The question: which of 12 crystals of space group P6_3/mmc has a transverse speed of sound of 1.8 km/s, within 0.1 km/s? The transverse speed of sound is calculated with PBEsol in Quantum ESPRESSO, for one candidate at a time.

The table below gives the known mean atomic mass of each candidate.

```json
[
  {"candidate": "Ag", "mean atomic mass (u)": 107.87},
  {"candidate": "AlCuO2", "mean atomic mass (u)": 30.63},
  {"candidate": "BaLiP", "mean atomic mass (u)": 58.41},
  {"candidate": "Li3N", "mean atomic mass (u)": 8.71},
  {"candidate": "Na3As", "mean atomic mass (u)": 35.97},
  {"candidate": "Li3P", "mean atomic mass (u)": 12.95},
  {"candidate": "KLiTe", "mean atomic mass (u)": 57.88},
  {"candidate": "Pd", "mean atomic mass (u)": 106.42},
  {"candidate": "Si", "mean atomic mass (u)": 28.09},
  {"candidate": "Ti3Al", "mean atomic mass (u)": 42.65},
  {"candidate": "Li3As", "mean atomic mass (u)": 23.94},
  {"candidate": "LiTaO2", "mean atomic mass (u)": 54.97}
]
```

Among crystals of space group P6_3/mmc, a higher mean atomic mass mostly goes with a lower transverse speed of sound. We use this to choose the next candidate.

The first candidate is LiTaO2. Its transverse speed of sound comes out at 3.4 km/s.

That is too high. So we pick a crystal with a higher mean atomic mass: Pd, whose mean atomic mass is 106.42 u. It gives 2.0 km/s.

This is above the target. Next comes Ag, whose mean atomic mass is higher: 107.87 u. It gives 1.8 km/s.

That matches 1.8 km/s. The search ends after three runs.